**Matching a required band gap across films that contain yttrium**

We sought to identify which of 12 films that contain yttrium has a band gap of 3.5 eV, to within 0.1 eV, by calculating the band gap of one candidate at a time with PBEsol in Quantum ESPRESSO 7.5.

The table below gives the mean nearest-neighbour distance of every candidate as known from previous calculations.

| candidate | crystal structure | film | mean nearest-neighbour distance (Å) |
|---|---|---|---|
| Y2Sc2InN5(100) | C2/m | 19.1 Å | 2.1898 |
| YTaO4(010) | P2/c | 10.8 Å | 1.9585 |
| Y2O3(0001) | R-3c | 7.5 Å | 2.1450 |
| YAlN2(11-20) | P3m1 | 6.9 Å | 1.9652 |
| Y2ScAlO6(11-20) | – | 8 Å, O at the surface | 1.9654 |
| YSc2N3(10-10) | P-3m1 | 11.3 Å | 2.1301 |
| YAlO3(100) | Pnma | 8.0 Å | 1.9351 |
| CaYSi2(001) | – | 8 Å, Y at the surface | 2.7255 |
| LaY3O6(010) | Cm | 5.5 Å | 2.1705 |
| YN(110) | rock salt | 5.1 Å | 2.3504 |
| YPt(010) | Pnma | 6.7 Å | 2.8153 |
| LaYO3(11-20) | P-3m1 | 3.8 Å | 2.1622 |

Among films that contain yttrium, earlier results show that a larger mean nearest-neighbour distance generally goes with a smaller band gap. This trend guided the choice of candidates.

For the first candidate, YPt(010), the calculation gave 0.0 eV. With the result below the target, the search moved to Y2Sc2InN5(100), whose mean nearest-neighbour distance is smaller at 2.1898 Å, and obtained 0.0 eV. Since the value was too low, YAlO3(100) was calculated next, its mean nearest-neighbour distance of 1.9351 Å being smaller. The result was 3.5 eV. As the value lies within the tolerance, this is the crystal sought, found after three runs.